Finding a crystal with a target mean nearest-neighbour distance among crystals that contain tungsten

We screen 12 crystals that contain tungsten for a mean nearest-neighbour distance of 1.76 Å, allowing 0.03 Å, with sequential PET-MAD-S 1.6 calculations in UPET 0.3.1.

The following table gives the known mean atomic mass of each candidate.

\begin{tabular}{lrr}
\hline
candidate & structure & mean atomic mass (u) \\
\hline
GaW4S8 & F-43m & 81.7 \\
ReW7 & P-4m2 & 184.1 \\
CaWO4 & I4\_1/a & 48.0 \\
RuWN & P4/nmm & 99.6 \\
RuWO4 & Cmmm & 58.2 \\
HfCu2WO6 & R-3 & 58.5 \\
WSO6 & P42\_12 & 39.0 \\
WMoO4 & P2\_1/c & 57.3 \\
VW2N3 & Amm2 & 76.8 \\
TiCu4W3 & I4mm & 106.7 \\
Ba2ZnWSe6 & Fm-3m & 99.8 \\
WMoO6 & Amm2 & 47.0 \\
\hline
\end{tabular}

The choice follows a trend from earlier results: among crystals that contain tungsten, a higher mean atomic mass mostly comes with a larger mean nearest-neighbour distance.

The search begins with WMoO4, which yields 1.96 Å.

Since the result is too high, the next candidate has a lower mean atomic mass. WSO6 (39.0 u) gives 1.69 Å.

A linear estimate from the last two results places the target near a mean atomic mass of 43.7 u. The nearest remaining candidate, WMoO6 with 47.0 u, yields 1.78 Å.

With this result inside the tolerance, the search identifies this crystal and concludes after three runs.